At which biaxial strain in the (0001) plane does the maximum zone-centre phonon frequency without LO shift of MgTe (wurtzite) come to 268 cm⁻¹, within 1 cm⁻¹? This is determined below with PBEsol in VASP. The settings considered here are restricted to -3.6, -2.4, -1.2 and 0 %.

A first calculation at -3.6 % gives 282 cm⁻¹.

Since the result at the outermost setting already exceeded the target, only settings on one side were left. The calculation was then repeated with -2.4 %, which gave 275 cm⁻¹.

From a straight line through the two most recent results, the target is expected at about -1.2 %. The run is made at -1.2 %, the nearest available setting, and gives 268 cm⁻¹.

The target is thus reached within the tolerance, and the search was completed after three runs.